Calculations with r2SCAN in the unnamed code are used to find the share of Mg replaced by Pb at which CaMgGe (half-Heusler) has a lattice parameter a of 6.8476 Å, within 0.0200 Å. Calculations can be performed at 0, 25, 50, 75 and 100 % only.

The initial run is made at 75 % and gives 7.0420 Å. Too high, but a single run cannot show which way to move. The second run, at 100 %, yields 7.1416 Å.

A straight line through the last two runs reaches the target at about 26 %. The nearest available setting is 25 %, which gives 6.8514 Å. The target of 6.8476 Å is met within the tolerance after three runs.